I wanted one of 13 crystals of space group I-42d with a mean nearest-neighbour distance of 2.28 Å, within 0.02 Å. The candidates were calculated one by one with SCAN+rVV10 in VASP.

Known mean atomic mass for all candidates:

| candidate | mean atomic mass (u) |
|---|---|
| AgGaS2 | 60 |
| BeSnAs2 | 69 |
| Be2TeSe | 56 |
| SiSnP2 | 52 |
| Al2CO | 20 |
| GaAgTe2 | 108 |
| BeSnP2 | 47 |
| SiPbP2 | 74 |
| CdGeP2 | 62 |
| Hg2TeSe | 152 |
| CdSiP2 | 51 |
| BeSnSb2 | 93 |
| CdSiAs2 | 73 |

What helps here is that, in earlier results for crystals of space group I-42d, a higher mean atomic mass has mostly come with a larger mean nearest-neighbour distance. So the mean atomic mass can guide which one to check. Starting with GaAgTe2, the calculated mean nearest-neighbour distance is 2.66 Å. Too high. Moving to a lower mean atomic mass, the next candidate is CdSiP2 (51 u), which gives 2.32 Å. A straight-line fit to the last two points suggests a mean atomic mass of about 44 u. That makes BeSnP2 (47 u) the best remaining pick, and it comes out at 2.27 Å. This one meets the target of 2.28 Å, so the search ends here after three runs.